### Screening of crystals of two elements for a given transverse speed of sound

Calculations with PET-MAD-S 1.6 in UPET 0.3.1 are made for one candidate at a time to find which of 17 crystals of two elements has a transverse speed of sound of 1.54 km/s to within 0.10 km/s.

Table of mean nearest-neighbour distances for all candidates, taken from earlier calculations:

\begin{tabular}{lr}
\hline
candidate & mean nearest-neighbour distance (Å) \\
\hline
ZnS (zinc blende) & 2.33 \\
NbB2 (P6/mmm) & 2.01 \\
MoO3 (P6/mmm) & 1.90 \\
YN (NiAs type) & 2.47 \\
Al2Se3 (R-3c) & 2.53 \\
HfB2 (P6/mmm) & 2.04 \\
Ta2C (CdI2 type) & 2.19 \\
In6Se7 (P2\_1/m) & 2.72 \\
ThAs (CsCl type) & 3.15 \\
TaCu5 (P6\_322) & 2.56 \\
LaSn3 (Cu3Au type) & 3.37 \\
Ag3Au (P4/mmm) & 2.91 \\
InF3 (ReO3 type) & 2.07 \\
AuPb4 (Ccce) & 2.99 \\
CaPd2 (cubic Laves) & 2.88 \\
CuSe (zinc blende) & 2.35 \\
Si7Sn5 (Cm) & 2.47 \\
\hline
\end{tabular}

Guiding rule, from earlier results for crystals of two elements: the mean nearest-neighbour distance and the transverse speed of sound mostly move in opposite directions, so a larger mean nearest-neighbour distance points to a lower transverse speed of sound.

Run 1: ZnS, 2.88 km/s. The result is too high. In6Se7, with a larger mean nearest-neighbour distance (2.72 Å), follows and gives 1.78 km/s. Fitting a straight line to the last two results gives a mean nearest-neighbour distance near 2.81 Å. CaPd2, with 2.88 Å, is closest among those left and returns 2.16 km/s. The result for CaPd2 moved away from the target, against the rule of thumb. Mean nearest-neighbour distance is therefore not the only factor. The search continues. Since the result is above target, ThAs is chosen for its larger mean nearest-neighbour distance of 3.15 Å. It gives 1.17 km/s. A straight line through the last two results puts the target at a mean nearest-neighbour distance of about 3.05 Å. Of the remaining candidates, AuPb4 (2.99 Å) is nearest. It gives 0.81 km/s. Against the rule of thumb, the result for AuPb4 increased the distance to the target. Mean nearest-neighbour distance does not account for everything, so further candidates are calculated. Since the result is below target, Ag3Au is chosen for its smaller mean nearest-neighbour distance of 2.91 Å. It gives 1.51 km/s. This crystal meets the target, and no further candidates need to be checked.